Goal of this search: a uniaxial stress of 0.7 GPa for CdSe (rock salt), with a tolerance of 0.2 GPa. The setting varied is strain along [001] under uniaxial stress. Calculations use PBEsol in GPAW. We may pick from -1.5, -0.75, +0.75 and +1.5 %. No other setting can be run.

First try: -1.5 %. This gives -1.7 GPa. Our value is too low. Because more stretching needs more tensile stress, the search moves toward -0.75 %. That run gives -0.8 GPa. A straight line through the last two runs reaches the target near +0.50 %. The closest available setting is +0.75 %. It gives 0.7 GPa. The search ends at +0.75 %. Its value of 0.7 GPa lies within the tolerance. Total: three runs.

The table below lists every run described above, in the order in which it was made.

| strain (%) | uniaxial stress (GPa) |
|---|---|
| -1.5 | -1.7 |
| -0.75 | -0.8 |
| 0.75 | 0.7 |